Among 8 point defects in crystals that contain hydrogen, a crystal with a change in volume per atom of -2.9 %, within 0.2 %, is sought. The candidates are calculated individually with CHGNet 0.3.0 in the chgnet package. Values of the distance to the site's neighbours, known from earlier calculations, are listed for all candidates below.

| candidate | crystal structure | defect | mean distance to neighbours (Å) |
|---|---|---|---|
| Zn2PHO5 | P-1 | 12.5% Sb | 2.295 |
| Li4H3BrO3 | P2_1/m | 6.25% Co | 2.000 |
| SrH2 | fluorite | Sc-doped, cell of 48 atoms | 2.151 |
| CsKMnH6 | F-43m | Cr-doped, cell of 36 atoms | 1.631 |
| LiTeH | Pmc2_1 | 25% P | 1.445 |
| TiHClO | Pmm2 | 12.5% S | 2.340 |
| FeH4Cl2O2 | C2/m | 25% N | 1.024 |
| SrGaSnH | P3m1 | Bi-doped, cell of 36 atoms | 2.965 |

Among point defects in crystals that contain hydrogen, a larger distance to the site's neighbours has in earlier results mostly gone together with a larger change in volume per atom. The search makes use of this tendency.

TiHClO with 12.5% S is calculated first. Its change in volume per atom is -0.7 %. Since the value exceeds the target, the next candidate has a smaller distance to the site's neighbours. This is Sc-doped SrH2 (2.151 Å), which yields -2.9 %. This is the crystal that was sought, and the search ends here.